The task is to find, among 11 crystals that contain rhodium, one with a Debye temperature of 202.5 K, to within 5.0 K. Each candidate is calculated separately with PET-OMat-S in UPET 0.3.1.

The following table collects the volume per atom of the candidates from earlier calculations.

```
candidate    structure  volume per atom (Å³)
Co2PtRh           Cmmm                  13.0
RhRu3N           Pm-3m                  12.7
Mn4FeRh7Si4      P-43m                  13.1
Co2RhRu2           R3m                  12.8
Rh4PbAs           R-3m                  17.8
TaCo2Rh         P4/mmm                  13.0
LiAl2Rh        Heusler                  13.7
ScRh         CsCl type                  16.9
TiAlCoRh          P4mm                  13.5
RhW             P4/mmm                  14.9
AlRh2Ir         P4/mmm                  14.0
```

Within crystals that contain rhodium, the Debye temperature has mostly been lower where the volume per atom is larger, according to earlier results. This rule, limited to crystals that contain rhodium, steers the choice of candidates.

First calculated is RhW, and the result is 406.8 K. The value is too high. A larger volume per atom should help, so Rh4PbAs (17.8 Å³) is next. Its result is 204.2 K. With this result the search is complete, and this is the crystal that was looked for.